### Adjusting the minimum direct gap of MgGeN2 (R3m) by biaxial strain in the (0001) plane

Using PBE0@PBE in GPAW, we look for the biaxial strain in the (0001) plane at which MgGeN2 (R3m) reaches a minimum direct gap of 2.23 eV, allowing a deviation of 0.02 eV. These calculations start from structures relaxed with PBEsol, not with the method used for the properties themselves. We cannot choose the setting freely, because runs are possible only at -1.5, -0.75, 0 and +0.75 %.

A first calculation at +0.75 % yields 2.00 eV. Since the first run, made at the end of the range, gave a value that was too low, every setting that could raise it lies on the same side. We take -0.75 % next and find 2.22 eV. This result is close enough to the target of 2.23 eV, and the search stops after two runs.